### Search for the share of S replaced by Se at which AgGaS2 (I-42d) reaches a given mean nearest-neighbour distance

Task: find the share of S replaced by Se at which the mean nearest-neighbour distance of AgGaS2 (I-42d) reaches 2.378 Å, within 0.005 Å. Each run calculates the mean nearest-neighbour distance with PBEsol in VASP. Each run must use one of the following settings: 0, 25, 50, 75 and 100 %.

A first run at 25 % yields 2.356 Å. The value is too low. With only one run the direction is unknown, so the next run probes 0 % and gives 2.341 Å. The linear estimate from the last two runs is about 62 %. The next run uses the nearest available setting, 50 %, and gives 2.377 Å. That is close enough to 2.378 Å, and no further runs are made.